The task is to find which of 8 crystals that contain titanium has a density of 6.509 g/cm³, within 0.100 g/cm³. The density is calculated for one candidate at a time, with PET-OMat-S in UPET. Each candidate's mean atomic mass is known already. These values are listed below.

```
candidate   structure  mean atomic mass (u)
TiAl2            Immm                 33.94
Ti3Co      Cu3Au type                 50.63
Hf2TiCN2         I4mm                 74.15
Zr2TiNbN2        Amm2                 58.54
ZrTi2NbN4      P4/mmm                 41.99
HfTiCoSi2       I-4m2                 68.29
TiNbAlC         P-3m1                 44.94
Ti2TaC2N        P-3m1                 52.45
```

Since earlier results for crystals that contain titanium show that a higher mean atomic mass mostly comes with a higher density, we choose the next candidate with this in mind.

1. For the first candidate, HfTiCoSi2, the calculation gives 7.513 g/cm³.
2. The result is too high, so we pick Zr2TiNbN2, which has a lower mean atomic mass of 58.54 u. Its calculation gives 6.625 g/cm³.
3. The linear estimate from the last two results is a mean atomic mass of roughly 57.27 u. Among those left, Ti2TaC2N, at 52.45 u, is nearest, and its calculation gives 8.387 g/cm³.
4. Contrary to the rule of thumb, Ti2TaC2N takes us further from the target. The mean atomic mass evidently does not decide everything, and we go on from here. Since the result is above the target, we turn to a crystal with a lower mean atomic mass, namely ZrTi2NbN4 (41.99 u). It gives 6.498 g/cm³.

This is the crystal we were looking for, so the search ends here after four runs.